### Search among crystals that contain magnesium for a given band gap

This entry records a search among 13 crystals that contain magnesium for one with a band gap of 6.200 eV, to within 0.200 eV. Candidates are calculated one after another using PBEsol0 in VASP. Prior to these calculations, all structures had been relaxed using PBEsol.

The mean atomic mass is already known for every candidate and is listed below.

| candidate | structure | mean atomic mass (u) |
|---|---|---|
| Mg2TiGeO6 | R3 | 26.5 |
| Mg2GeSnO6 | R3 | 33.6 |
| MgTiO3 | R-3 | 24.0 |
| RbMgHBr2 | Pmmm | 54.1 |
| MgHgSe2 | P-4m2 | 95.7 |
| Mg2ZrTiO6 | R3 | 28.4 |
| Mg3ZnSe2S2 | Fmm2 | 45.0 |
| MgSc2SnO6 | P-6m2 | 32.9 |
| ScAlMgO4 | R3m | 22.9 |
| Mg2HfTiO6 | R3 | 37.1 |
| MgZnSeS | P3m1 | 50.2 |
| NaMgHBr2 | Pmmm | 41.6 |
| Na2Mg2SbAs | Pmma | 48.5 |

Previous results for crystals that contain magnesium point to an opposing tendency, namely that a higher mean atomic mass mostly accompanies a smaller band gap. This informs the choice.

1. The first calculation, for ScAlMgO4, yielded 6.686 eV.
2. The value lies above the target. The next calculation was for Mg2ZrTiO6, which has a higher mean atomic mass (28.4 u), and the result was 6.320 eV.

The result matches the target of 6.200 eV, so this is the crystal that was looked for. The search took two runs.